We look for a crystal with a shear modulus of 64.35 GPa, within 2.00 GPa, among 9 crystals of space group P-43m. Each candidate is calculated separately with PET-OMat-S, using UPET 0.3.1. Previous calculations supply the volume per atom of all candidates, as shown in the table below.

| candidate | volume per atom (Å³) |
|---|---|
| Zn3CdS4 | 21.6 |
| Zr4Co4Bi3Sb | 19.8 |
| Si3As4 | 22.1 |
| Si3Sb4 | 28.6 |
| Ga3BP4 | 18.2 |
| Na3CaYS4 | 27.5 |
| Si3Bi4 | 32.4 |
| Zr4Ni3PdSn4 | 19.9 |
| GaIn3As4 | 28.1 |

Previous work on crystals of space group P-43m indicates that a larger volume per atom usually accompanies a lower shear modulus. This relation helps decide which candidate to try next.

For GaIn3As4, the first candidate, the result is 26.91 GPa.

As the result falls short of the target, we turn to a crystal with a smaller volume per atom, namely Zr4Co4Bi3Sb (19.8 Å³), which yields 72.27 GPa.

Joining the last two results with a straight line points to a volume per atom of about 21.2 Å³. Among those still untried, Zn3CdS4 (21.6 Å³) is nearest, and its result is 29.14 GPa.

A straight line through the last two results puts the target at a volume per atom of about 20.1 Å³. Of the candidates left, Zr4Ni3PdSn4 (19.9 Å³) comes nearest, and it gave 65.71 GPa.

The result falls within the tolerance, so this crystal is the one sought, found after four runs.